## A search through crystals of two elements for a given degree of spin polarisation near the Fermi level

Which of 10 crystals of two elements has a degree of spin polarisation near the Fermi level of 100.69 %, within 3.00 %? We calculate the degree of spin polarisation near the Fermi level for one candidate at a time. Each run uses r2SCAN in GPAW.

Earlier calculations give the mean nearest-neighbour distance of every candidate. These values are listed below.

\begin{tabular}{lrr}
\hline
candidate & structure & mean nearest-neighbour distance (Å) \\
\hline
NiPt2 & fluorite & 2.4823 \\
Al3Co & P-3m1 & 2.5336 \\
AlCo & P2\_13 & 2.3613 \\
TiAg & CsCl type & 2.8277 \\
TaCo & WC type & 2.6540 \\
FeS & rock salt & 2.5016 \\
V2O3 & R-3c & 1.9756 \\
CoO & rock salt & 2.1091 \\
Al2Co & CdI2 type & 2.4581 \\
MnS & rock salt & 2.6128 \\
\hline
\end{tabular}

Among crystals of two elements, a larger mean nearest-neighbour distance mostly goes with a lower degree of spin polarisation near the Fermi level. This is known from earlier results. It guides the choice of candidates.

The first calculation is for TaCo. It gives 25.35 %. We are below the target. Next is CoO, with a smaller mean nearest-neighbour distance of 2.1091 Å. Its result is 99.74 %. This is the crystal we were looking for. The search stops here.